# The Young's modulus of crystals with the cubic perovskite structure and the search for a prescribed value

It is asked which of 9 crystals with the cubic perovskite structure has a Young's modulus of 218 GPa, within 10 GPa. The Young's modulus is calculated with PET-MAD-S 1.6 in UPET for one candidate at a time. Earlier calculations provide the volume per atom for every candidate. These values are collected in the following table.

| candidate | volume per atom (Å³) |
|---|---|
| MoPbO3 | 12.7 |
| CsMgF3 | 14.7 |
| LiPbBr3 | 41.0 |
| CsCdCl3 | 29.0 |
| BaTiO3 | 12.7 |
| CsPbF3 | 22.5 |
| TlHgCl3 | 29.0 |
| KTaO3 | 12.7 |
| SrHfO3 | 13.9 |

The choice is guided by a trend seen in earlier results for crystals with the cubic perovskite structure: among them, a larger volume per atom mostly goes with a lower Young's modulus.

For the first candidate, CsMgF3, the calculation gives 108 GPa. Since the value falls short of the target, a candidate with a smaller volume per atom is chosen, namely BaTiO3 (12.7 Å³). The calculation yields 280 GPa. A straight line through the last two points meets the target at a volume per atom of about 13.4 Å³. The candidate nearest to this among those left is SrHfO3 (13.9 Å³), which gives 263 GPa. For a target of 218 GPa, the results and the rule of the search point to a volume per atom between 13.9 Å³ and 14.7 Å³. None of the candidates not yet computed has a volume per atom in this range, and the search was therefore concluded after three runs. The closest result was that of SrHfO3, at 263 GPa.